We look among 8 films with (001) faces for an ionisation energy of 7.606 eV, within 0.200 eV. The ionisation energy is computed for a single candidate at a time, using LDA in GPAW 26.7.0. The atom positions and cell shapes come from an earlier relaxation with PBEsol. For each candidate, the band gap comes from earlier calculations. They are listed here.

| candidate | crystal structure | film | band gap (eV) |
|---|---|---|---|
| KHgSe(001) | – | 7 Å, K at the surface | 0.9 |
| NaSb(001) | P2_1/c | 11.0 Å | 0.8 |
| SnF2(001) | P4_12_12 | 6.2 Å | 2.8 |
| Bi2Se3(001) | Pnma | 11.4 Å | 1.0 |
| HfO2(001) | P2_1/c | 7.8 Å | 4.1 |
| CaMgO4(001) | P2_1/c | 7.7 Å | 2.9 |
| CsHgSe(001) | – | 7 Å, Cs at the surface | 1.0 |
| KSbF6(001) | Fm-3m | 13.6 Å | 5.2 |

Earlier results for films with (001) faces show a pattern. Those with a larger band gap mostly have a higher ionisation energy. This guides the choice of the next candidate.

1. For CsHgSe(001), the first candidate, the ionisation energy is 2.671 eV.
2. That is too low. So the next crystal should have a larger band gap. We pick KSbF6(001), with 5.2 eV. It gives 9.853 eV.
3. Fitting a straight line to the last two results gives a band gap of about 3.9 eV. So HfO2(001) is next, at 4.1 eV. Its result is 7.541 eV.

So the search has found its crystal. It took three runs.